Screening crystals of space group Cmmm by volume per atom

Among 11 crystals of space group Cmmm, we want the one that reaches a volume per atom of 16.3 Å³, within 0.3 Å³. We compute the volume per atom with PBEsol in VASP, one crystal after another. For each candidate, the mean atomic mass is already known. Here it is:

| candidate | mean atomic mass (u) |
|---|---|
| WMo3 | 117.9 |
| HfSi2SnO8 | 40.1 |
| TiSO | 32.0 |
| RuWO4 | 58.2 |
| YNiGe3 | 73.1 |
| SiGeSn2O8 | 38.8 |
| CsAsI4 | 119.2 |
| NbSeO | 62.6 |
| Ti2AlCu | 46.6 |
| Ca3ZrSn2O9 | 39.5 |
| TaNb2W3 | 153.0 |

Among crystals of space group Cmmm, a higher mean atomic mass mostly goes with a larger volume per atom, judging by earlier results. That guides our choice here.

Our first calculation, for Ca3ZrSn2O9, gives a volume per atom of 13.3 Å³. The result is below the target, so we go for a higher mean atomic mass. With Ti2AlCu, at 46.6 u, we get 14.8 Å³. Since we're below the target, we try RuWO4, with its higher mean atomic mass of 58.2 u. It gives 10.7 Å³. That goes against the rule of thumb: RuWO4 takes us away from the target. Clearly mean atomic mass isn't the whole story, so we continue. Since we're below the target, we try YNiGe3, with its higher mean atomic mass of 73.1 u. It gives 17.5 Å³. A straight line through the last two results aims at a mean atomic mass near 70.5 u. So we run NbSeO, whose mean atomic mass of 62.6 u is the closest left, and get 16.3 Å³. This crystal meets 16.3 Å³, and we need to look no further.